# Search over biaxial strain in the (0001) plane for a target mean nearest-neighbour distance of LaIr3SiGe (P6/mmm)

The question is which biaxial strain in the (0001) plane brings the mean nearest-neighbour distance of LaIr3SiGe (P6/mmm) to 2.567 Å within 0.001 Å. It is answered by runs with PBEsol in VASP 6.6.1. Runs are possible only at -4.5, -3, -1.5 and 0 %.

The first run is at 0 % and gives 2.579 Å. So far the value is too high. It is known that stretching a crystal usually moves its atoms apart. This points to -1.5 % as the next setting. The result is 2.570 Å. The direction was right, but the step was too small. The next run is at -3 % and gives 2.563 Å. No setting meets the target. The target 2.567 Å falls between the results for -3 % and -1.5 %, which are neighbours. Both miss the tolerance. The nearer one is -1.5 %, at 2.570 Å. Linear interpolation gives about -2.1 %.